**Hunting for a particular effective hole mass among crystals of space group Cm**

Here the search runs over 11 crystals of space group Cm: the aim is an effective hole mass of 0.473 mₑ, within 0.020 mₑ, and each candidate is calculated on its own with r2SCAN+D3(BJ) in VASP. Earlier calculations already give the band gap of each candidate, as the table below shows.

```
candidate,band gap (eV)
Ga4SeS3,1.849
In6Se5S,0.901
Mo4TeSe4S3,0.672
W5Se4S6,1.131
AlGaB2N4,4.517
BiSb5Te9,0.353
Bi3SbTe6,0.573
Bi3SbTeSe3S2,0.526
BiSb3Te2Se4,0.650
Al3Tl3TeSe5,1.149
Bi2Sb2Te5S,0.361
```

The choice is guided by what earlier results show for crystals of space group Cm: those with a larger band gap mostly also have a larger effective hole mass.

The search opens with Al3Tl3TeSe5, and the result is 0.297 mₑ. That is too low, so the next candidate should have a larger band gap: Ga4SeS3, with 1.849 eV. It gives 0.419 mₑ. Since the value is below the target, a crystal with a larger band gap comes next. AlGaB2N4, whose band gap is 4.517 eV, yields 0.678 mₑ. Here the search runs out of candidates. The guiding rule and the figures gathered over three runs suggest that the crystal in question ought to have a band gap between 1.849 eV and 4.517 eV. None of the untried crystals falls within those bounds, however. The best result remains that of Ga4SeS3, at 0.419 mₑ.